At which share of Ta replaced by Nb does NaLiTa2O6 (R3) have a lattice parameter c of 13.913 Å, within 0.010 Å? The calculations below, done with MACE-MPA-0 in MACE, answer this. The available settings for runs are 0, 25, 50, 75 and 100 %, and no others.

The first run, at 50 %, gives 14.031 Å. That is too high, and one run does not show which way to go, so the second run is at 0 %. It gives 13.911 Å. The result is within the tolerance. The search is finished after two runs.